A crystal is sought among 10 crystals of three elements whose shear modulus lies within 6 GPa of 97 GPa. The candidates are calculated in turn with PET-OMAD-S, run in UPET 0.3.1. Earlier calculations give the following values of volume per atom for the candidates.

```
candidate          volume per atom (Å³)
ZrHfSi2 (P2_1/c)                 17.001
LiCo2Ge (Heusler)                10.515
GePb2C2 (R3m)                    18.361
Hg2TeS (R3m)                     29.879
LuAlP2 (P3m1)                    24.152
AgPd2Bi (Heusler)                17.616
TaVN2 (P31m)                     10.213
B2SbP (P-4m2)                    14.372
MgTiB4 (Pmmm)                     8.850
BaGa2Au3 (P-3m1)                 21.707
```

For crystals of three elements, earlier results suggest that a larger volume per atom usually comes with a lower shear modulus, so the choice follows that trend.

First, MgTiB4 is calculated, with a shear modulus of 184 GPa. Since the value exceeds the target, we turn to a crystal with a larger volume per atom, AgPd2Bi (17.616 Å³). Its result is 23 GPa. Joining the last two results by a straight line gives a volume per atom of about 13.587 Å³ for the target. Among those left, B2SbP is closest, at 14.372 Å³, and it gives 91 GPa. Since this value is within the tolerance of the target, the crystal is the one sought, found after three runs.